**Adjustment of pressure to reach the required mean nearest-neighbour distance of MnGeO3 (R3c)**

Objective: find the pressure at which the mean nearest-neighbour distance of MnGeO3 (R3c) reaches 1.908 Å, within 0.001 Å. Method: PBEsol+U calculations in VASP. Calculations can be carried out for 0, 2.5, 5, 7.5 and 10 GPa only, and at no other setting.

Starting at 0 GPa, the calculation gives 1.934 Å.

Pressure usually brings the atoms closer together. With the value too high, this points to 2.5 GPa as the next setting. Result: 1.927 Å.

From a straight line through the two latest results, the target falls at roughly 9.3 GPa. The closest available setting is 10 GPa. It yields 1.909 Å.

This is within tolerance of the target, and the search ends.